Find the biaxial strain in the (0001) plane for which the density of WMoTeSe3 (P3m1) is 7.930 g/cm³, to within 0.020 g/cm³. The density comes from PET-MAD-S 1.6+D3(BJ) calculations in UPET 0.3.1. The available settings are -1, 0, +1 and +2 %. There are no runs at any other setting.

We start at 0 %. That gives 8.178 g/cm³. The value so far is too high. Since stretching a crystal usually lowers its density, the next setting to try is +2 %, on the side that this points to. It gives 7.917 g/cm³. That meets the target of 7.930 g/cm³ within the tolerance, which ends the search.